## Matching a set lattice parameter a within crystals of space group P-43m that contain antimony

Which of the 14 crystals of space group P-43m that contain antimony reaches a lattice parameter a of 6.88 Å, within 0.07 Å, follows from calculations with r2SCAN in the unnamed plane-wave code, run for one candidate at a time. Each candidate comes with a known mean atomic mass, given below.

```
candidate,mean atomic mass (u)
Ga4Sb3As,89.89
In7Au4Sb,142.78
Al4Sb3As,68.52
Sc4PdPt3Sb4,113.21
Zn3Sb2P4,62.62
LuY3Ni4Sb4,96.96
Li8Ag4Bi3Sb,77.23
La4Pt4Bi3Sb,173.72
V4Fe4BiSb3,83.45
AlIn3Sb4,107.31
GaIn3Sb4,112.65
B4SbP3,32.24
B4Sb3P,54.94
Zr3TiCo4Sb4,87.03
```

For crystals of space group P-43m that contain antimony, earlier results link a higher mean atomic mass to a larger lattice parameter a in most cases. The choice of the next candidate follows this trend. The first candidate is Sc4PdPt3Sb4. Its lattice parameter a is 6.35 Å. Since the value lies below the target, the search picks In7Au4Sb, whose mean atomic mass of 142.78 u is higher. It gives 6.61 Å. A straight line through the last two results reaches the target at a mean atomic mass near 173.49 u. Nearest among those left is La4Pt4Bi3Sb (173.72 u), with a result of 6.91 Å. With this match, the search concludes after three runs.